**Determination of the biaxial strain in the (0001) plane at which BaTiO3 (R3m) reaches a target in-plane stress**

The question is at which biaxial strain in the (0001) plane the in-plane stress of BaTiO3 (R3m) equals -8.084 GPa, to within 0.700 GPa. It is answered by PET-OMat-S+D3(BJ) calculations carried out in UPET. Runs are available only at the following settings: -2.4, -1.2, +1.2 and +2.4 %.

Run 1, at -1.2 %: -3.909 GPa. The current result is too high. It is known that more stretching needs more tensile stress. Accordingly, -2.4 % is chosen next. Result: -8.375 GPa.

This is within the tolerance, and the search ends. The exact target value of -8.084 GPa lies at about -2.32 %, according to interpolation between runs.